The question is which of 11 crystals of space group R3m has a minimum optical phonon frequency of 222.9 cm⁻¹, within 3.0 cm⁻¹. The minimum optical phonon frequency is calculated for one candidate at a time with optB88-vdW in CP2K.

Earlier calculations provide volume per atom for all candidates, as summarised below.

| candidate | volume per atom (Å³) |
|---|---|
| NbSe2 | 23.03 |
| InSnPBr | 28.37 |
| BiSbTeSe2 | 31.33 |
| ZnCdSe2 | 26.80 |
| TaS2 | 19.74 |
| PtSiSnC | 15.91 |
| ReTeS | 21.60 |
| ZnCdTeSe | 30.02 |
| AlTlSeS | 22.95 |
| GeBiSbTe4 | 34.01 |
| GaInSe2 | 28.16 |

Among crystals of space group R3m, minimum optical phonon frequency mostly falls as volume per atom rises according to earlier results. This trend was used to pick the next candidate.

A first calculation for BiSbTeSe2 yields 46.7 cm⁻¹. Too low a value is obtained, so the search moves to a smaller volume per atom. TaS2, at 19.74 Å³, gives 221.9 cm⁻¹. This is therefore the crystal that was being looked for, with the target of 222.9 cm⁻¹ met within tolerance.